# Al4SbPS3 (P-6m2): matching a target mean nearest-neighbour distance by adjusting the pressure

This search asks which pressure gives Al4SbPS3 (P-6m2) a mean nearest-neighbour distance of 2.3977 Å, within 0.0030 Å. The calculations are done with r2SCAN+D4 in the unnamed plane-wave code. Runs can be done at 0, 2, 4 and 8 GPa, but not at any setting in between or beyond.

The first run, at 0 GPa, gives 2.4321 Å. Physics helps here: pressure usually brings the atoms closer together. As the current value is too high, we move to 4 GPa. The result is 2.3998 Å. That meets the target of 2.3977 Å. The search is complete after two runs.